# Locating the biaxial strain in the (100) plane at which WSnO4 (Pnna) attains a given volume per atom

The aim was to find the biaxial strain in the (100) plane for which WSnO4 (Pnna) has a volume per atom of 13.59 Å³, to a tolerance of 0.03 Å³. Calculations were carried out with PBEsol in VASP. Runs are available at -1, 0, +1 and +2 % and at no other settings.

The search started at +2 %, where the value obtained was 14.00 Å³. The next setting, 0 %, was selected on physical grounds: the value so far was too high, and stretching a crystal usually gives it more volume. This run gave 13.60 Å³. The result is within the tolerance, and no further runs were needed. In total the search took two runs.